The aim is to find the biaxial strain in the (010) plane at which the density of Mn4AlGaB4 (C2/m) equals 6.480 g/cm³, within a tolerance of 0.007 g/cm³. The calculations use PBE in GPAW. The set of settings at which calculations were possible is limited to 0, +0.5, +1 and +1.5 %.

At +0.5 %, the initial run yields 6.431 g/cm³.

Given that the present result is too low, and given that stretching a crystal usually lowers its density, the appropriate next setting is 0 %. It gives 6.476 g/cm³.

This value meets the target of 6.480 g/cm³ within the tolerance, so no further runs are required.